# A search for effective hole mass among crystals of four elements

Among 14 crystals of four elements, which one reaches an effective hole mass of 0.4 mₑ, within 0.1 mₑ? Calculations with PBEsol in VASP go through them one at a time.

Earlier calculations already give the band gap of each candidate:

| candidate | structure | band gap (eV) |
|---|---|---|
| La5YTa2O14 | C2/m | 3.3 |
| Zn2AlCuS4 | I-42m | 1.7 |
| YSc4In2N7 | R3m | 0.7 |
| SrC2N2O2 | C2/c | 5.1 |
| Na2TaNbS6 | R3 | 0.8 |
| LiAl4Ag3O8 | C2 | 1.2 |
| Mg4TiSnO8 | F-43m | 3.0 |
| Cd2Pb3Te2S3 | R3m | 0.5 |
| Ba2Na2H3F3 | P-4m2 | 3.3 |
| Al3GaSb3As | Pm | 0.5 |
| Al4GaB7N12 | P3m1 | 2.7 |
| LaLuMgSe4 | I4mm | 1.0 |
| LiGaSnS4 | I-4 | 2.3 |
| MgHfB2O6 | R-3 | 4.9 |

The choice is guided by a trend seen earlier for crystals of four elements: those with a larger band gap tend to have a larger effective hole mass.

First up is LiGaSnS4, which gives 0.8 mₑ. Above target. Next is Zn2AlCuS4, chosen for its smaller band gap (1.7 eV), and it gives 0.6 mₑ. Using a linear estimate, a band gap of about 1.1 eV should hit the target. The best match left is LiAl4Ag3O8, with 1.2 eV, and its result is 4.2 mₑ. Contrary to the rule of thumb, LiAl4Ag3O8 moved the result away from the target. Other factors besides band gap are at work, so the search continues. As the last value lies above the target, Cd2Pb3Te2S3, with a smaller band gap of 0.5 eV, follows. It yields 0.5 mₑ. That is a match, which ends the search after four runs.